This search looks for the biaxial strain in the (0001) plane that brings the density of Mg2ZnO3 (P-3m1) to 4.46 g/cm³ within 0.01 g/cm³, using UPET with PET-OMat-S. The set of settings that can be run is fixed to -0.75, 0, +0.75 and +1.5 %.

We start at 0 % and get 4.56 g/cm³.

The result so far is too high. Since stretching a crystal usually lowers its density, the next run moves to +0.75 %, which gives 4.51 g/cm³.

Drawing a straight line through the last two points puts the target near +1.50 %. We run at +1.5 %, the closest setting we can use, and get 4.46 g/cm³.

This meets the target within the tolerance. The search took three runs in total.